**A numerical search through crystals of space group P6_3/mmc for a wanted elastic constant C33**

Which of 12 crystals of space group P6_3/mmc has an elastic constant C33 of 232.2 GPa, within 9.0 GPa? I calculate the elastic constant C33 candidate by candidate with SevenNet-0 in SevenNet 0.13.0.

From earlier calculations I already have the volume per atom for every candidate:

| candidate | volume per atom (Å³) |
|---|---|
| YInCd2O5 | 15.74 |
| ScInSe3 | 27.39 |
| ZnAl3 | 16.33 |
| Ti2GaCo3 | 12.95 |
| NaFeSn | 20.16 |
| TaW3C2 | 12.84 |
| ScAlCd4O7 | 14.38 |
| AlInSe3 | 25.00 |
| Al | 16.46 |
| BaTiTe3 | 32.08 |
| Zn3Pt2 | 17.56 |
| Ti2Mo2SiC3 | 11.76 |

Earlier results for crystals of space group P6_3/mmc show that those with a larger volume per atom mostly have a lower elastic constant C33. I use this to guide the choice of the next candidate.

I begin with NaFeSn and obtain an elastic constant C33 of 59.0 GPa.

With the result below the target, I go to a smaller volume per atom and calculate Ti2Mo2SiC3 (11.76 Å³). It gives 325.2 GPa.

Drawing a straight line through the last two results gives a volume per atom of about 14.69 Å³ for the target. Of those left, ScAlCd4O7 is closest, at 14.38 Å³. The result is 207.6 GPa.

The linear estimate points to a volume per atom of about 13.83 Å³. I take Ti2GaCo3, whose volume per atom of 12.95 Å³ is nearest among the remaining ones, and get 277.0 GPa.

I stopped the search after four runs. The results and the search rule point to a volume per atom between 12.95 Å³ and 14.38 Å³ for a crystal with a value near 232.2 GPa, yet no candidate I have not yet computed lies in this interval. Of the crystals computed, ScAlCd4O7 came closest, with 207.6 GPa.